# Which of the crystals of space group Pmm2 meets the formation energy target

Among 11 crystals of space group Pmm2, one with a formation energy of −3.5882 eV/atom, within 0.1000 eV/atom, is sought. Each candidate gets its own r2SCAN calculation in the unnamed code. Candidates with their known mean atomic mass:

| candidate | mean atomic mass (u) |
|---|---|
| CuAu3 | 163.6 |
| NaScBi2As2 | 106.0 |
| Ga6Sb5P | 88.2 |
| Au3Pd | 174.3 |
| Zr3TiO8 | 37.5 |
| LiZrNbAg | 74.7 |
| SrCaTiSnO6 | 39.0 |
| Zr3HfO8 | 48.3 |
| NiCuAg4Sn2 | 98.9 |
| In4Ni6CuPd | 81.8 |
| TaW2MoC4 | 86.6 |

The choice follows earlier results for crystals of space group Pmm2: those with a higher mean atomic mass mostly have a higher formation energy as well.

The first candidate is LiZrNbAg. Its formation energy comes out as 0.2297 eV/atom. The value lies above the target. A lower mean atomic mass is called for, and Zr3TiO8, at 37.5 u, gives −3.5636 eV/atom. Close enough to −3.5882 eV/atom, so this crystal is the one looked for.